### Search for a given band gap in crystals that contain silicon

The search covers 8 crystals that contain silicon for a band gap of 1.0 eV, within 0.2 eV. Each candidate is run separately with PBE0 in VASP. Structures come from an earlier relaxation with PBEsol. Each candidate's mean atomic mass is known beforehand and listed below.

```
candidate              mean atomic mass (u)
SiO2 (P4_2/mnm)                        20.0
TiNiSi (half-Heusler)                  44.9
Mg2Si (antifluorite)                   25.6
Li2MnSiO4 (I-42m)                      20.1
Zn3CdSiSnO8 (R3m)                      41.7
W2MoSi6 (C222)                         70.2
HfSiO4 (Cmmm)                          45.1
SnSiO4 (F-43m)                         35.1
```

Earlier results for crystals that contain silicon show that a higher mean atomic mass mostly goes with a smaller band gap, which guides the choice. Li2MnSiO4 comes first. Its band gap is 5.0 eV. The result is too high. Next comes HfSiO4, whose mean atomic mass is higher (45.1 u). It gives 4.3 eV. To come down, the next choice is W2MoSi6, whose mean atomic mass of 70.2 u is higher. It gives 1.0 eV. That matches the target of 1.0 eV, so this is the crystal sought, found after three runs.